Calculations with PBEsol in Quantum ESPRESSO 7.5 were performed for one candidate at a time, in order to identify among 13 films that contain gold one whose work function is 6.463 eV, within 0.090 eV.

For each candidate, the mean nearest-neighbour distance is known from previous calculations and is shown in the table below.

```
candidate       crystal structure                     film  mean nearest-neighbour distance (Å)
Ag2Au(111)                      –   7 Å, Ag at the surface                               2.8665
AuO2(001)                       –   7 Å, Au at the surface                               2.0874
Cu9Au2Pt(0001)              P-3m1                   12.8 Å                               2.5747
LiAu3(111)             Cu3Au type                    4.6 Å                               2.7925
Y3Au2(100)                      –   8 Å, Au at the surface                               2.9040
Au4Pd(001)                   C2/m                   18.0 Å                               2.7929
AlAu2Sn(11-20)              P-6m2                    8.2 Å                               2.6405
K2Ni2Au(100)                    –   7 Å, Ni at the surface                               2.7196
Mg3Cu2Au3(111)                  –   9 Å, Mg at the surface                               2.7260
Ni2AuSn(110)              Heusler                    8.6 Å                               2.5915
Cd2Au3(001)                  C2/m                   14.2 Å                               2.7965
K2Ag2Au(100)                    –   7 Å, Ag at the surface                               2.9361
Ag2Au7(110)                     –  13 Å, Ag at the surface                               2.8236
```

Earlier results for films that contain gold show that those with a larger mean nearest-neighbour distance mostly have a smaller work function. This relation was used to guide the choice of candidates.

The first candidate is K2Ni2Au(100), whose work function was calculated as 2.831 eV. As the value fell short of the target, AuO2(001), whose mean nearest-neighbour distance is smaller at 2.0874 Å, was calculated next and gave 6.466 eV. This crystal was therefore identified as the one sought, after two runs.